## Adjustment of pressure toward a set lattice parameter c for HfW2N3 (P-3m1)

The aim was to find the pressure at which the lattice parameter c of HfW2N3 (P-3m1) reached 7.77 Å, within 0.01 Å. Calculations with PBE in VASP were used. Runs were possible only at 0, 4, 8 and 16 GPa.

A first calculation at 4 GPa returned 7.80 Å. The last value came out too high. As pressure usually shortens the lattice parameters, the appropriate side was clear, and 8 GPa produced 7.77 Å. This was close enough to 7.77 Å to end the search. In total it took two runs.